Candidates for a target longitudinal speed of sound among crystals that contain nickel

Target: a longitudinal speed of sound of 2.947 km/s, within 0.200 km/s, among 16 crystals that contain nickel. Each candidate is calculated separately with PET-OMat-S in UPET. Table: mean nearest-neighbour distance of the candidates, from earlier calculations.

<table>
<tr><th>candidate</th><th>structure</th><th>mean nearest-neighbour distance (Å)</th></tr>
<tr><td>Ni2AsP</td><td>P-6m2</td><td>2.375</td></tr>
<tr><td>ZrNiGe2</td><td>P4/nmm</td><td>2.590</td></tr>
<tr><td>Ti3NiSi8</td><td>Cmmm</td><td>2.512</td></tr>
<tr><td>CoNi2Pt</td><td>C2/m</td><td>2.519</td></tr>
<tr><td>NiP2</td><td>Pa-3</td><td>2.219</td></tr>
<tr><td>Co2NiPt</td><td>P3m1</td><td>2.491</td></tr>
<tr><td>Al6NiCu2Ru3</td><td>Cmmm</td><td>2.559</td></tr>
<tr><td>Co2NiCu4Pt</td><td>P4mm</td><td>2.517</td></tr>
<tr><td>MnNi3</td><td>Cu3Au type</td><td>2.515</td></tr>
<tr><td>FeNi3Pt4</td><td>P-4m2</td><td>2.640</td></tr>
<tr><td>La3Ni2</td><td>R-3</td><td>2.854</td></tr>
<tr><td>Al3Fe2Ni3</td><td>Amm2</td><td>2.454</td></tr>
<tr><td>Ni2Mo</td><td>Immm</td><td>2.548</td></tr>
<tr><td>MnFeCoNi</td><td>P4mm</td><td>2.455</td></tr>
<tr><td>MnFe2CoNi8</td><td>P4mm</td><td>2.489</td></tr>
<tr><td>NiAgAu2Sn2</td><td>Cmcm</td><td>2.739</td></tr>
</table>

Among crystals that contain nickel, a larger mean nearest-neighbour distance mostly goes with a lower longitudinal speed of sound, according to earlier results. The choice of the next candidate follows this trend.

Starting with FeNi3Pt4 gives 4.500 km/s. Above target, so the next choice is La3Ni2, with a larger mean nearest-neighbour distance of 2.854 Å. It yields 2.736 km/s. The value is below the target. The next candidate, NiAgAu2Sn2, has a smaller mean nearest-neighbour distance (2.739 Å) and gives 2.845 km/s. This is within the tolerance of the target, so this crystal is the one sought.